The density of ZrAs (P6_3/mmc) as a function of pressure, with a search for a target value

At which pressure does the density of ZrAs (P6_3/mmc) reach 7.033 g/cm³, within 0.040 g/cm³? I answer this with PET-OMat-S calculations in UPET 0.3.1. The available settings are 0, 4, 8 and 16 GPa, and I have no runs between them.

At 0 GPa, the first result is 6.686 g/cm³. Because pressure raises the density and the current value is too low, the next setting to try is 8 GPa. It gives 7.109 g/cm³. The target lies between the results at 0 GPa and 8 GPa, so I try 4 GPa, which lies between them. It gives 6.912 g/cm³. The closest result I obtained is 7.109 g/cm³, for 8 GPa. It is not within the tolerance of the target. The neighbouring settings 4 GPa and 8 GPa bracket 7.033 g/cm³, and a straight line between their results crosses it at about 6.5 GPa.